### Finding the biaxial strain in the (001) plane at which LiGaCo2O4 (C2/m) reaches a target mean nearest-neighbour distance

Which biaxial strain in the (001) plane gives LiGaCo2O4 (C2/m) a mean nearest-neighbour distance of 1.9578 Å, within 0.0010 Å? Runs with PBEsol in the unnamed plane-wave code are carried out until this is settled. Calculations can be carried out only at the following settings: 0, +1, +2 and +3 %.

At 0 %, the calculation yields 1.9307 Å.

Because the current value is too low and stretching a crystal usually moves its atoms apart, the setting is moved accordingly. The run at +1 % gives 1.9384 Å.

A linear estimate from the last two runs places the target near +3.5 %. We therefore run at +3 %, the closest setting available, and obtain 1.9580 Å.

The search ends here after three runs: +3 % gives 1.9580 Å, which meets the target.